The question addressed was at which pressure the lattice parameter a of GaIn2As2P (Immm) attains 3.8328 Å, within 0.0030 Å. It was answered by LDA calculations performed with SIESTA 5.4.2. Runs are available at 0, 1, 2 and 4 GPa only.

At 0 GPa, a value of 3.8484 Å was obtained in the first run.

A value that is too high has been obtained up to this point. Since pressure usually shortens the lattice parameters, the setting 1 GPa is selected next, and the result is 3.8340 Å. The target of 3.8328 Å is thus met within the tolerance, and the search is ended after two runs.